This section describes a search among 8 crystals of space group P-6m2 for a longitudinal speed of sound of 3.0 km/s, within a tolerance of 0.1 km/s. Each candidate was calculated in turn with MACE-MPA-0 as implemented in MACE. Before the search, the mean atomic mass of each candidate was already available. It is listed below.

```json
[
  {"candidate": "HfCo6Si3Ge3", "mean atomic mass (u)": 64.17},
  {"candidate": "Co5Pd3", "mean atomic mass (u)": 76.74},
  {"candidate": "Co4GeSn", "mean atomic mass (u)": 71.18},
  {"candidate": "Y2Te2Se", "mean atomic mass (u)": 102.40},
  {"candidate": "TiNb4C2N3", "mean atomic mass (u)": 48.55},
  {"candidate": "TaNbP2", "mean atomic mass (u)": 83.95},
  {"candidate": "Mn2CdTe3", "mean atomic mass (u)": 100.85},
  {"candidate": "Co2Cu", "mean atomic mass (u)": 60.47}
]
```

In earlier results for crystals of space group P-6m2, the mean atomic mass and the longitudinal speed of sound mostly move in opposite directions, so that a higher mean atomic mass goes with a lower longitudinal speed of sound. We use this to pick candidates.

For the first candidate, TiNb4C2N3, the calculation yields a longitudinal speed of sound of 8.2 km/s. Too high a value calls for a higher mean atomic mass. The next candidate is Mn2CdTe3, at 100.85 u, and it gives 3.0 km/s. This crystal therefore meets the requirement, and no further candidates need to be calculated.